Using mBJ in VASP 6.6.1, the minimum direct gap is calculated for candidates from a set of 10 crystals of three elements, one after another, until one reaches 7.0 eV within 0.2 eV. All structures had first been relaxed using PBEsol, and these calculations start from the relaxed geometries. Before the search, the mean atomic mass of all candidates is known. The values are given below.

<table>
<tr><th>candidate</th><th>mean atomic mass (u)</th></tr>
<tr><td>Y2Si2O7 (C2/m)</td><td>31.5</td></tr>
<tr><td>Pb2CO6 (C2)</td><td>58.0</td></tr>
<tr><td>ZnBe2H6 (C222)</td><td>9.9</td></tr>
<tr><td>Zr3GeO8 (Cm)</td><td>39.5</td></tr>
<tr><td>LaGaO3 (R-3c)</td><td>51.3</td></tr>
<tr><td>Al2SiO5 (P-1)</td><td>20.3</td></tr>
<tr><td>LuAlO3 (P-3m1)</td><td>50.0</td></tr>
<tr><td>NaVS3 (R3c)</td><td>34.0</td></tr>
<tr><td>SnSO (P2_13)</td><td>55.6</td></tr>
<tr><td>ScBiO3 (R3c)</td><td>60.4</td></tr>
</table>

For crystals of three elements, earlier results show a general trend: where the mean atomic mass is higher, the minimum direct gap is mostly smaller. This trend guides the choice.

The calculation for NaVS3, the first candidate, gives 0.8 eV.

This is too low, so the next candidate should have a lower mean atomic mass: ZnBe2H6, with 9.9 u. It gives 7.1 eV.

This is close enough to the target of 7.0 eV, and the search among the crystals ends here.